Which of 13 crystals of space group Amm2 has a density of 8.280 g/cm³, within 0.200 g/cm³? We calculated the density with PBEsol in VASP, one candidate at a time.

The mean atomic mass of each candidate is known and given in the table.

| candidate | mean atomic mass (u) |
|---|---|
| TiAlRu | 59 |
| Li4Cu4As3P | 45 |
| ZrGePb2O6 | 67 |
| HfTi3O8 | 38 |
| TaNbRuN3 | 69 |
| HfTaNbN3 | 82 |
| Cd2Pb4TeSe4S | 127 |
| Zn3Ni10Si3 | 54 |
| AlB3P2N2 | 19 |
| Ge7C | 65 |
| Al5Ag3 | 57 |
| Zn4Te2SeS | 78 |
| MnFe11Pd2Pt2 | 80 |

For crystals of space group Amm2, earlier results show that the density is mostly higher where the mean atomic mass is higher. The search made use of this. The first calculation, for HfTi3O8, gives 5.688 g/cm³. The value is too low. The next candidate, Ge7C, has a higher mean atomic mass of 65 u and gives 5.435 g/cm³. With Ge7C, the value moved away from the target. The mean atomic mass is therefore not all that matters, and we continued the search. To raise the result, we chose HfTaNbN3, whose mean atomic mass is higher (82 u). This gives 12.502 g/cm³. The linear estimate for the mean atomic mass is 72 u. Among those left, TaNbRuN3 is closest, at 69 u. Its value is 10.921 g/cm³. The value is too high. The next candidate, ZrGePb2O6, has a lower mean atomic mass of 67 u and gives 8.307 g/cm³. The result lies within the tolerance. This crystal is the one sought for a target of 8.280 g/cm³, found after five runs.